Among 8 sheets that contain tellurium, I looked for one with a work function of 4.3 eV, within 0.1 eV, calculating the work function with PBE+D3(BJ) in the unnamed plane-wave code for one candidate at a time.

From earlier calculations, the mean nearest-neighbour distance of every candidate is already known. The values are as follows.

```
candidate	form	mean nearest-neighbour distance (Å)
WTe2	2 layers	2.75
GaTlTeS	4 layers	2.60
LaCeTe6	single layer	3.17
NbCoTe2	single layer	2.54
HfTe2	3 layers	2.88
MoTeSe	single layer	2.61
ZrTe2	4 layers	2.89
In2Te3	parallel, Te over a deeper Te	2.94
```

The search was guided by a trend seen in earlier results for sheets that contain tellurium, namely that a larger mean nearest-neighbour distance mostly comes with a larger work function.

1. For MoTeSe, the first candidate, the result was 4.6 eV.
2. Since this exceeds the target, I turned to a crystal with a smaller mean nearest-neighbour distance, namely NbCoTe2 (2.54 Å), and obtained 4.3 eV.

This is the crystal sought. The search took two runs in total.